### The biaxial strain in its plane at which Hf6TeSeS10 (single layer) reaches the wanted ionisation energy

For Hf6TeSeS10 (single layer), we want an ionisation energy of 5.775 eV (within 0.010 eV) and ask which biaxial strain in its plane gives it. Calculations with PBE in Quantum ESPRESSO 7.5 were used to find out. Our choice was restricted to the settings we could actually run, which were 0, +1, +2 and +3 %.

The run at 0 % comes out at 5.684 eV.

The value from the first run, at the extreme setting, was too low. With only one direction left to go, we moved on to +1 %. This run gave 5.775 eV.

That is within the tolerance, so the search stops here.